## Young's modulus screening of crystals of three elements against a target value

This section searches 12 crystals of three elements for one with a Young's modulus of 489.5 GPa within 10.0 GPa. Each candidate's Young's modulus is calculated in turn with MACE-MPA-0, using MACE. The volume per atom of each candidate is known from earlier calculations and is listed below.

```
candidate,volume per atom (Å³)
B3AsP2 (Cm),12.5
Si3Ge3Sn2 (Cm),24.7
Ga3InSb4 (Pmm2),31.3
NiCu2Sn (Pmn2_1),13.8
NaYBi (I4/mmm),28.9
RuPbO4 (Cmmm),13.2
VGeO4 (Cmmm),10.1
W3MoB8 (P3m1),9.3
NaPd2O3 (R-3m),15.2
TaReW (Amm2),16.3
CoPd2Pt (Cm),14.6
Zr5C2O3 (R-3m),12.7
```

Among crystals of three elements, a larger volume per atom has mostly gone with a lower Young's modulus in earlier results. This trend is used to choose which candidate to try.

A first calculation, for B3AsP2, returns 240.6 GPa. The value falls short of the target, so the next candidate should have a smaller volume per atom. W3MoB8, at 9.3 Å³, gives 486.6 GPa. This meets the target of 489.5 GPa to within tolerance, and the search among the crystals ends.